**Matching the volume per atom of Mg2HgTe2Se (P3m1) to a target value through the biaxial strain in the (0001) plane**

Calculations with PBEsol in VASP are used to find the biaxial strain in the (0001) plane at which Mg2HgTe2Se (P3m1) has a volume per atom of 31.69 Å³, to within 0.06 Å³. Calculations are available for -1.2, 0, +1.2 and +2.4 % only.

A first run at 0 % gives 31.29 Å³. The result is too low, and stretching a crystal usually gives it more volume. The next setting is therefore +1.2 %, for which 31.71 Å³ is obtained. This result lies within the tolerance, so no further runs are made. For exactly 31.69 Å³, interpolation between the runs suggests a setting of about +1.14 %.